For TaVP2 (C2), the strain normal to the plane depends on the biaxial strain in the (001) plane. Using r2SCAN in VASP, we search for the biaxial strain in the (001) plane that gives -0.45 %, within 0.04 %. Consider only -1, -0.5, +0.5 and +1 %, since runs at any other setting are not possible here.

A first calculation at -0.5 % gives 0.22 %. With the value too high, the next setting is chosen on the side indicated by the fact that a crystal that is stretched in a plane usually gets thinner across it. This is +1 %, and the result is -0.43 %. This meets the target of -0.45 % within the tolerance. The search ends after two runs.